Picking from crystals that contain antimony the crystal closest to a target effective electron mass

Target: an effective electron mass of 0.186 mₑ, give or take 0.020 mₑ. Candidates: 10 crystals that contain antimony. Method: r2SCAN in VASP 6.6.1, one crystal per run.

Here is the band gap of each candidate, known from earlier calculations:

```
candidate     structure  band gap (eV)
Al4SbAs3          P-43m           1.08
Ba2LaSbO6          C2/m           4.73
KIn3Sb2Te2        P-4m2           0.42
PbSb2O6            R-3m           2.96
Al4GaSb2AsP2         C2           1.12
AlGa3InSbAs4         Cm           0.55
K2Sb4S7            C2/c           1.76
B4SbP3            I-42m           1.17
Zn2Si2SbAsP2         P1           1.10
Al4InSb4P           I-4           1.49
```

For crystals that contain antimony, earlier results point one way: a larger band gap mostly comes with a larger effective electron mass. The choice of candidate follows this.

1. First candidate: Ba2LaSbO6. Its effective electron mass comes out at 0.629 mₑ.
2. Since that is too high, we pick a crystal with a smaller band gap, namely K2Sb4S7 at 1.76 eV. It gives 0.676 mₑ.
3. K2Sb4S7 went the wrong way, against the rule of thumb. The band gap does not decide everything. We continue. Since that is too high, we pick a crystal with a smaller band gap, namely Al4SbAs3 at 1.08 eV. It gives 0.199 mₑ.

That settles it. This crystal is the one looked for.